Pressure as a means to set the mean nearest-neighbour distance of Ge5TeSe4 (C2/m)

We determine, with PBEsol in GPAW 26.7.0, the pressure at which Ge5TeSe4 (C2/m) attains a mean nearest-neighbour distance of 2.750 Å to within 0.001 Å. The accessible settings are restricted to 0, 0.5, 1, 1.5 and 2 GPa.

A first calculation at 0 GPa yields 2.772 Å. Because pressure usually brings the atoms closer together, a value that is too high points to 0.5 GPa. It gives 2.766 Å. A linear estimate from the last two runs points to about 1.83 GPa. We run the nearest setting, 2 GPa, and obtain 2.750 Å. With this result within tolerance, the search for 2.750 Å ends.